Among 16 crystals that contain tungsten, one with a density of 6.893 g/cm³ within 0.500 g/cm³ is sought. Each candidate is calculated separately using r2SCAN in the unnamed code. The mean atomic mass of each candidate is already known and is listed below.

```
candidate	structure	mean atomic mass (u)
Zr2WSi2	P4/mbm	84.49
WMo3N4	Cm	65.96
W3Mo	P2/m	161.87
TaWC	P3m1	125.60
Hf3W3Mo2N8	Pm	86.93
TiIrRuW	P4mm	131.25
WSi3C4	P3m1	39.52
TiWSiC3	P3m1	49.30
AlRh2W	P4/mmm	104.16
NbAl10W	P312	45.55
Rb3W2Cl9	P6_3/mmc	67.37
VWN2	Imm2	65.70
Ni8W	I4/mmm	72.60
Cr2WP3	P-6m2	63.46
ReW7	C2/m	184.14
ZrWGe2	P-6m2	105.08
```

Earlier results for crystals that contain tungsten show that those with a higher mean atomic mass mostly have a higher density. This was used to guide the choice. For the first candidate, ZrWGe2, the result is 9.424 g/cm³. Because the result is too high, Zr2WSi2 is calculated next, as its mean atomic mass of 84.49 u is lower. It gives 8.240 g/cm³. From the last two results, a linear estimate gives roughly 61.07 u for the mean atomic mass. The candidate left that comes nearest is Cr2WP3 (63.46 u). It gives 8.144 g/cm³. Since the value is too high, the next candidate should have a lower mean atomic mass. TiWSiC3 (49.30 u) is chosen and gives 6.769 g/cm³. This crystal is therefore the one that was looked for.